## Biaxial strain in the (0001) plane and the in-plane stress of Lu2YSc3O9 (P3m1)

The aim was to find the biaxial strain in the (0001) plane at which the in-plane stress of Lu2YSc3O9 (P3m1) reached -10.30 GPa, within 0.90 GPa. Each run was a PET-MAD-S 1.6 calculation in UPET. The settings open to the runs were limited to -3, -1.5, +1.5 and +3 %.

At +3 %, the first result was 8.22 GPa.

The value so far was too high. Since more stretching needs more tensile stress, the next run used +1.5 %, which gave 4.40 GPa.

A straight line through the last two runs reached the target at about -4.3 %. The nearest available setting was -3 %, which gave -10.26 GPa.

This met the target: at -3 % the value was -10.26 GPa, after three runs in all.